### Screening of crystals that contain calcium for a specified formation energy

We sought to identify which of 10 crystals that contain calcium has a formation energy of -2.8255 eV/atom, to within 0.0900 eV/atom, by calculating the formation energy of one candidate at a time with HSE06 in the unnamed code. Values of mean nearest-neighbour distance for each candidate, taken from earlier calculations, are listed below.

| candidate | structure | mean nearest-neighbour distance (Å) |
|---|---|---|
| CaGeO3 | R-3 | 1.96 |
| SrCa3Nb2O9 | P-3m1 | 2.08 |
| CaCu2Se2 | P-3m1 | 2.59 |
| CaMgGaAgSe4 | I-4 | 2.53 |
| SrCaO2 | P4/mmm | 2.50 |
| Ba2SrCaAg4Bi4 | C2/m | 3.07 |
| Ca2Ge3O8 | C2/m | 1.93 |
| BaCaInRuO6 | F-43m | 2.13 |
| CaSiF6 | Fm-3m | 1.76 |
| BaCaPb4 | Pnma | 3.23 |

Earlier data for crystals that contain calcium suggest that the mean nearest-neighbour distance and the formation energy vary together: where the mean nearest-neighbour distance is larger, the formation energy is mostly higher as well. The choice of candidates followed this pattern.

For the first candidate, Ba2SrCaAg4Bi4, the calculation gave -0.7389 eV/atom. With the result above the target, the search moved to SrCa3Nb2O9, whose mean nearest-neighbour distance is smaller at 2.08 Å, and obtained -2.8679 eV/atom. This crystal thus satisfies the target of -2.8255 eV/atom and concludes the search.